The aim is to find the biaxial strain in the (0001) plane at which the density of WMoSeS3 (P3m1) reaches 7.36 g/cm³, within 0.02 g/cm³, using LDA calculations in GPAW. At present, the calculations can be carried out at -1.6, -0.8, 0, +0.8 and +1.6 % only.

The search begins at 0 %, which gives 7.18 g/cm³. So far the result is too low. It is known that stretching a crystal usually lowers its density. Following this, the search moves to -0.8 % and obtains 7.27 g/cm³.

A straight line through the last two runs reaches the target at about -1.60 %. The nearest available setting is -1.6 %, which gives 7.36 g/cm³. Being within the tolerance, this result concludes the search.